Among 11 films that contain tantalum, the aim was a density of states near the Fermi level of 0.511 states/eV per atom to within 0.020 states/eV per atom. Each candidate was calculated in turn with PBEsol in VASP 6.6.1. The table below lists the mean nearest-neighbour distance of each candidate from earlier calculations.

```
candidate,crystal structure,film,mean nearest-neighbour distance (Å)
TaIrSi(010),Pnma,3.8 Å,2.506
Ta5Nb(100),P2/m,5.7 Å,2.663
TaRe2(110),I4/mmm,11.1 Å,2.638
Sc2TaNbGa4(110),–,"8 Å, Ta at the surface",2.802
Ta2C(001),Pbcn,10.7 Å,2.125
Ta7Ru2W5(100),–,"11 Å, Ru at the surface",2.671
TaSi2(0001),P6_222,8.7 Å,2.578
Ta2Nb2CN3(010),C2/m,7.5 Å,2.089
ScTaC2(11-20),R-3m,6.3 Å,2.093
Ta2WMo2(100),C2/m,13.0 Å,2.643
TaC(110),zinc blende,8.5 Å,2.033
```

Earlier results for films that contain tantalum showed that those with a larger mean nearest-neighbour distance mostly had a higher density of states near the Fermi level, and this guided the choice.

The density of states near the Fermi level of Ta5Nb(100), the first candidate, was 1.130 states/eV per atom. This was too high, so the next candidate had a smaller mean nearest-neighbour distance: TaC(110), at 2.033 Å. It gave 0.348 states/eV per atom. A straight line through the last two results put the target at a mean nearest-neighbour distance of about 2.164 Å. Of those left, Ta2C(001) came nearest, at 2.125 Å, and gave 0.509 states/eV per atom. It met the target of 0.511 states/eV per atom, so no further crystals were examined.